In this exercise, the minimum direct gap of 12 crystals that contain scandium is calculated one at a time with AM05 in Quantum ESPRESSO until one comes within 0.10 eV of 3.02 eV. Before these calculations, the structures had been relaxed with another method, PBEsol. Below, the known mean atomic mass of each candidate is listed:

\begin{tabular}{lrr}
\hline
candidate & structure & mean atomic mass (u) \\
\hline
LaScInN3 & Imm2 & 56.78 \\
Sc2Al3GaN6 & Cm & 27.05 \\
La3ScO6 & P3m1 & 55.77 \\
NaScO2 & R-3m & 24.99 \\
ScTlS2 & P6\_3/mmc & 78.36 \\
Sc2O3 & C2/m & 27.58 \\
Sc2GaN3 & Immm & 33.61 \\
Sc2InN3 & C2/m & 41.13 \\
Sc2AlGaN4 & Imm2 & 30.33 \\
ScZnAlO4 & R3m & 28.76 \\
Sc2GaIn2N5 & R3m & 45.93 \\
Sc2InN3 & I4/mmm & 41.13 \\
\hline
\end{tabular}

Earlier results for crystals that contain scandium show that those with a higher mean atomic mass mostly have a smaller minimum direct gap, and this guides the choice.

The search begins with Sc2AlGaN4, whose minimum direct gap is 0.67 eV. Since the result is too low, we pick a crystal with a lower mean atomic mass, namely NaScO2 (24.99 u), and get 4.73 eV. Next, a linear estimate from the last two results gives a mean atomic mass of about 27.24 u, so Sc2Al3GaN6 (27.05 u) is calculated. It gives 3.02 eV. The search among the candidates therefore ends with this crystal, whose result lies within the tolerance.